# Screening crystals of three elements by volume per atom

Which of 13 crystals of three elements has a volume per atom of 10.3 Å³, within 1.0 Å³? The volume per atom is calculated with AM05 in SIESTA 5.4.2, one candidate at a time. The following table gives the known mean atomic mass of every candidate.

| candidate | structure | mean atomic mass (u) |
|---|---|---|
| NbAlO4 | Pnc2 | 31 |
| BaSrO2 | P-6m2 | 64 |
| SrCu2S2 | I4/mmm | 56 |
| Cs3LiBr4 | Pm-3m | 91 |
| BaSnO3 | cubic perovskite | 61 |
| GaBO3 | R-3c | 26 |
| Pb3Te2Se | P-3m1 | 159 |
| Si14GePb | P-42m | 42 |
| CsCdBr3 | cubic perovskite | 97 |
| CsPbBr3 | Pnma | 116 |
| Al3SbAs2 | Imm2 | 59 |
| GaAlAs2 | R3m | 62 |
| CaZn3O4 | Pm-3m | 38 |

Earlier results show a trend for crystals of three elements. Those whose mean atomic mass is higher mostly have a larger volume per atom, and this guides the selection.

The first candidate is Pb3Te2Se, with a volume per atom of 32.4 Å³. The result exceeds the target. Moving to a lower mean atomic mass, we take Cs3LiBr4 (91 u), which gives 44.2 Å³. The result for Cs3LiBr4 moved away from the target, against the rule of thumb, so the mean atomic mass is not all that counts. The search continues. Since the value is above the target, the next candidate has a lower mean atomic mass: GaBO3 at 26 u, giving 8.7 Å³. A linear estimate from the last two results points to a mean atomic mass near 29 u. The closest remaining candidate is NbAlO4, at 31 u, with 10.1 Å³. This crystal meets the target of 10.3 Å³, and the search stops here.